For TiTaNb2O8 (Pm), we look for the biaxial strain in the (010) plane that brings the in-plane stress to -4.3 GPa, allowing a tolerance of 0.5 GPa. Each run is a SevenNet-l3i5 calculation in SevenNet. For this question, results are available only for -1.6, -0.8, +0.8 and +1.6 %.

We begin at +1.6 %, which gives 4.6 GPa.

We know that more stretching needs more tensile stress. With the current value too high, this points to +0.8 % as the next setting, and the run there gives 2.3 GPa.

If we draw a straight line through the last two results, it meets the target near -1.50 %. We therefore run at -1.6 %, the closest available setting, and obtain -4.6 GPa.

With this, the target of -4.3 GPa is met within the tolerance, and we stop.